My aim was to find a crystal among 14 crystals of space group R-3 with a band gap of 2.237 eV, allowing a deviation of 0.100 eV. Each candidate was calculated separately with PBE in GPAW. The atomic positions and cell shapes come from a relaxation that I had done before with r2SCAN.

For every candidate the mean atomic mass was known beforehand, as shown in the table.

```
candidate,mean atomic mass (u)
KSbO3,41.77
ZnCdC2O6,29.78
Sn,118.71
TaAl10Cu,42.86
NaSbO3,38.55
MnZnC2O6,24.03
TlMo6Se8,94.12
NbCuO3,40.89
AlIn3O6,46.74
TlMo6S8,69.10
Mg6WTeO12,32.46
La3Pd2,125.91
TlMo6Te8,120.06
TlSbO3,74.83
```

Since earlier results for crystals of space group R-3 show that a higher mean atomic mass mostly means a smaller band gap, I used the mean atomic mass to decide where to look next.

1. My first calculation was for NbCuO3, with a result of 1.203 eV.
2. Because the result was too low, I looked for a lower mean atomic mass and chose MnZnC2O6 at 24.03 u. I got 2.216 eV.

I took this crystal as the answer, having made two runs.